## Finding the pressure at which MgAgSb (half-Heusler) reaches a target Poisson's ratio

To find the pressure that brings the Poisson's ratio of MgAgSb (half-Heusler) to 0.3571 (tolerance 0.0010), we ran a series of PBEsol calculations in VASP. Within this study, runs can be made at 0, 1.5, 3 and 6 GPa and at no other setting.

We started at 0 GPa, which gives 0.3494. 1.5 GPa was tried next, because the first run, made at the end of the range of settings, gave a value that was too low and left candidates on one side only. It gave 0.3565. No further settings were tried, as this value falls within the tolerance. The search thus required two runs.